Using LDA in SIESTA, the effective hole mass was calculated for one candidate at a time, to find which of 15 crystals that contain gallium reaches 1.9 mₑ, within 0.1 mₑ. The geometries used here come from an earlier relaxation with r2SCAN, not with the method that produced the tabulated values. The band gap of each candidate is known from earlier calculations and listed below.

```
candidate,band gap (eV)
GaIn4P5 (Imm2),0.6
Ga5As4P (R3m),0.5
Ga4Br7 (R-3m),1.9
Ga6SbAs2P3 (Pm),0.3
Ga3InP4 (P-4m2),1.3
Ga4I7 (R-3m),0.6
Al2Ga2SiO8 (Cm),3.3
Ga4In4As3P5 (Amm2),0.4
YGa2N3 (C2/c),1.6
Al4Ga2Sb5As (Cm),0.4
ScAl3Ga4N8 (Pm),2.9
Ga4Cl7 (R-3m),2.8
ScGa2In3N6 (C2),0.9
AlGa4In3P8 (Pm),1.0
Ga5InP6 (P3m1),1.1
```

Among crystals that contain gallium, a larger band gap has mostly gone with a larger effective hole mass in earlier results, and the search uses this.

Starting with Ga5InP6, the calculated effective hole mass is 0.3 mₑ.

Too low, so we looked for a larger band gap. The choice is Ga4Cl7, whose band gap is 2.8 eV, and the result is 2.4 mₑ.

The result lies above the target. We therefore moved to a smaller band gap and tried YGa2N3 (1.6 eV), which gives 0.4 mₑ.

Below the target, so the search turns to a larger band gap. For Ga4Br7, with a band gap of 1.9 eV, the result is 1.9 mₑ.

This crystal is the one we were looking for, so the search stops here.